The in-plane stress of Al2PN (P3m1) should come to 1.1 GPa, within 0.2 GPa. I searched for the biaxial strain in the (0001) plane that does this, using PBEsol in GPAW. Keep in mind that the settings are limited to -1, -0.5, +0.5 and +1 %.

I began with a run at −0.5 %. It came out at −1.2 GPa.

We are too low at this point. It is known that more stretching needs more tensile stress. That points to +0.5 %, which gives 1.1 GPa.

This lies within the tolerance of the target. The search took two runs.